The aim is to find the biaxial strain in the (001) plane at which the band gap of Mg3Zn3Se5S (Cm) comes to 2.12 eV, within 0.01 eV. Calculations with r2SCAN in VASP are used for this. Calculations are possible at 0, +0.75, +1.5 and +2.25 % and at no other settings.

The search begins at 0 %, with a result of 2.30 eV. The first value, obtained at the extreme setting, exceeds the target. Only one side is left open, and the next run, with +0.75 %, gives 2.23 eV.

A straight line through the last two runs reaches the target at about +1.93 %. The nearest setting available is +2.25 %, which gives 2.02 eV. The last two runs, joined by a straight line, point to about +1.54 %. At +1.5 %, the nearest setting available, the result is 2.13 eV. This agrees with the target of 2.12 eV within the tolerance. The search stops.